The task is to find, among 10 crystals that contain iodine, one whose band gap is 2.944 eV to within 0.100 eV. Each candidate is calculated in turn with SCAN in GPAW 26.7.0. The structures used here had already been relaxed with another method, r2SCAN+D3(BJ). We do know one thing in advance: the mean atomic mass of each candidate, listed below.

| candidate | structure | mean atomic mass (u) |
|---|---|---|
| ZrI4 | P-43m | 119.8 |
| PbI4 | P-43m | 143.0 |
| BiI | P6_3/mmc | 167.9 |
| GeI4 | P-43m | 116.0 |
| SnPbI6 | R3 | 135.9 |
| BiI | CsCl type | 167.9 |
| SiI3 | C2/m | 102.2 |
| SnI4 | P-43m | 125.3 |
| SiI4 | P-43m | 107.1 |
| BiI | rock salt | 167.9 |

Earlier results for crystals that contain iodine suggest a trend: a higher mean atomic mass usually comes with a smaller band gap. The choice of candidates follows this trend.

The search starts at GeI4, and the band gap we obtain is 1.158 eV. That is too low, so we turn to a crystal with a lower mean atomic mass: SiI3, with 102.2 u. It gives 3.009 eV. This crystal is the one we were looking for, since its result lies within the tolerance of the target.